The aim is to find the biaxial strain in the (0001) plane that brings the mean nearest-neighbour distance of Al2AsP (R3m) to 2.409 Å, to within 0.002 Å. Calculations use r2SCAN in GPAW 26.7.0. Runs can only be done at -2.4, -1.2, 0, +1.2 and +2.4 %.

Starting at 0 %, the calculation yields 2.396 Å.

So far the result is too low. Given that stretching a crystal usually moves its atoms apart, +2.4 % is the natural next step, and it gives 2.414 Å.

Linearly, the last two runs point to about +1.7 %. Running at +1.2 %, the nearest available, yields 2.406 Å.

Among the available settings, none meets 2.409 Å within the tolerance. The two neighbours +1.2 % and +2.4 % enclose it, with +1.2 % closest at 2.406 Å. Linear interpolation between their results gives about +1.6 %.

The following table gives each run in turn, from first to last.

```
strain (%)  mean nearest-neighbour distance (Å)
0                                         2.396
2.4                                       2.414
1.2                                       2.406
```